Using PBE in Quantum ESPRESSO, we look for the biaxial strain in its plane at which AlCl3 (single layer) reaches a mean nearest-neighbour distance of 2.3705 Å, allowing 0.0010 Å either way. Runs can only be done at the following settings: 0, +1, +2 and +3 %.

We start at +1 % and get 2.3541 Å.

We know that stretching a crystal usually moves its atoms apart. With the current value too low, that points toward +3 %, which comes out at 2.3705 Å. That lands within the tolerance, so we are done after two runs.